We look for the biaxial strain in the (001) plane that brings the in-plane stress of HfO2 (P2_1/c) to 12.46 GPa, with a tolerance of 1.00 GPa, using PBEsol calculations in Quantum ESPRESSO 7.5. Calculations are possible at -3, -1.5, +1.5 and +3 %, but not at any setting in between.

A first run at +1.5 % yields 6.23 GPa.

Our value is too low. It is known that more stretching needs more tensile stress, so the search continues with +3 %. This gives 11.90 GPa.

As this falls within the tolerance, we stop the search, having made two runs in total.